The task is to find the pressure at which Mg2CdSn5O8 (Pm) has a mean nearest-neighbour distance of 2.0980 Å, within 0.0020 Å, using PBE+D3(BJ) in VASP 6.6.1. Calculations are available only at the following settings: 0, 2, 4 and 6 GPa.

The search begins at 0 GPa, with a result of 2.1134 Å. The result is too high, and because pressure usually brings the atoms closer together, the next setting is 2 GPa. It yields 2.1028 Å. Still short of the target, the next run goes further, to 4 GPa, and yields 2.0952 Å. The search ends without a setting that meets the target. The settings 2 GPa and 4 GPa are adjacent, and their results enclose 2.0980 Å, yet both lie outside the tolerance. Of the two, 4 GPa comes closest with 2.0952 Å. Interpolating linearly gives about 3.3 GPa.